# Adjusting the biaxial strain in the (001) plane until Cu3AuSn4 (P2/m) has the required mean nearest-neighbour distance

Goal: find the biaxial strain in the (001) plane at which Cu3AuSn4 (P2/m) has a mean nearest-neighbour distance of 2.6521 Å (±0.0020 Å). All runs used PBE in VASP 6.6.1. Runs are only available at -0.8, 0, +0.8 and +1.6 %.

First run at +1.6 %, result 2.6894 Å. Stretching a crystal usually moves its atoms apart. With the current value too high, that points to 0 %, and the run there gives 2.6644 Å. A linear estimate from the last two runs points to about −0.79 %, so I ran the nearest setting, −0.8 %: 2.6533 Å. This is within the tolerance, and the search is done.